The task is to find the biaxial strain in the (001) plane at which SiGe7 (P-4m2) has a density of 5.08 g/cm³, to within 0.01 g/cm³, using calculations with PBEsol in GPAW. For this task, the runs have been set up at -2.4, -1.6, -0.8 and 0 % and at no other settings.

The first calculation, at 0 %, yields 4.94 g/cm³. Since the value is too low and stretching a crystal usually lowers its density, there is no need to test settings on the other side. The next run, at -0.8 %, produces 4.98 g/cm³. Fitting a straight line through the last two runs, we expect the target at about -2.80 %, so the next run is at -2.4 %, the nearest possible setting. It gives 5.08 g/cm³. This lies within the tolerance of the target, so the search ends here.